Target for Ga5In3Se6S2 (P3m1): a band gap of 0.209 eV, within 0.030 eV. I vary the biaxial strain in the (0001) plane and calculate each setting with rev-vdW-DF2 in VASP 6.6.1. I can only run the calculations at -1, 0, +1 and +2 %.

At 0 % the first run gives 0.562 eV. Too high. With a single run I cannot tell the direction, so I make a second run at -1 %, which gives 0.748 eV.

The linear estimate from the last two runs is about +1.9 %. Nearest setting available: +2 %. Result: 0.212 eV. That is inside the tolerance, and I need no further runs.